The search concerns 11 films that contain oxygen. The aim is to find one with an electron affinity of 6.231 eV ± 0.200 eV, calculating the candidates one at a time with PBE in GPAW 26.7.0. All structures had been relaxed with PBEsol before these calculations. The table lists the band gap of each candidate, taken from earlier calculations.

```
candidate        crystal structure    film  band gap (eV)
ZrHfO4(001)                   P2_1  10.5 Å           2.21
Y2Si3N4O3(100)             P-42_1m  11.4 Å           1.66
Al2O3(11-20)                  R-3c   4.8 Å           2.94
ZrO2(001)                 I4_1/amd   5.3 Å           3.62
CaTiO3(001)                   Pnma  10.7 Å           2.81
AlPO4(100)                     I-4   7.6 Å           3.72
CaHfO2F2(11-20)                R3m   7.4 Å           4.16
SnSiO4(100)                P-42_1m   4.5 Å           2.66
MgZnCdO3(11-20)               P3m1  10.0 Å           1.17
YNbO4(001)                    P2/c  10.5 Å           3.50
WTeO6(10-10)                   R-3   7.3 Å           0.86
```

In earlier results for films that contain oxygen, the band gap and the electron affinity mostly move in opposite directions: a larger band gap comes with a smaller electron affinity. The search uses this.

1. The first candidate is CaHfO2F2(11-20). Its electron affinity comes out as 1.457 eV.
2. Since the value is too low, the search moves to a smaller band gap. MgZnCdO3(11-20), with 1.17 eV, gives 4.444 eV.
3. To raise the value, a candidate with a smaller band gap is taken: WTeO6(10-10), at 0.86 eV. The result is 6.813 eV.

The search yields no result. By the rule of the search and the values obtained so far, the required band gap is between 0.86 eV and 1.17 eV. The candidates not yet tried all fall outside this range. The closest value, 6.813 eV, belongs to WTeO6(10-10).